**ZrSnS4 (P2/m): finding the strain along [001] under uniaxial stress that gives the wanted volume per atom**

At which strain along [001] under uniaxial stress does the volume per atom of ZrSnS4 (P2/m) come to 22.347 Å³, within 0.020 Å³? We run PBE+D3(BJ) calculations in GPAW to find out. We restrict the search to -2, -1, 0, +1 and +2 %, since the setup allows runs at these settings only.

We start at 0 % and get 22.147 Å³. The result so far is too low. Since stretching a crystal usually gives it more volume, the search moves to +2 %, which gives 22.361 Å³.

This lies within the tolerance, and the search closes after two runs. If we interpolate between the runs, exactly 22.347 Å³ falls at about +1.87 %.